### What pressure gives MgZnO2 (R3m) the wanted lattice parameter c

I search for the pressure that gives MgZnO2 (R3m) a lattice parameter c of 30.893 Å (tolerance 0.030 Å), calculating with PET-MAD-S 1.6+D3(BJ) in UPET. My calculations are restricted to 0, 2, 4, 6 and 8 GPa, so the answer has to come from those runs.

First run at 0 GPa: 31.379 Å. The last result is too high, and pressure usually shortens the lattice parameters. I therefore chose 2 GPa as the next setting. Result: 31.228 Å.

From a straight line through the last two runs the target should lie at about 6.4 GPa. At 6 GPa, the closest I can use, I get 30.951 Å. That moved the right way but not far enough, so I go further, to 8 GPa. It gives 30.823 Å. I end the search without a match. 30.893 Å lies between the results for 6 GPa and 8 GPa, which are neighbours, yet both miss by more than the tolerance. 6 GPa comes nearest with 30.951 Å. Interpolating linearly between them, I would expect 30.893 Å at about 6.9 GPa.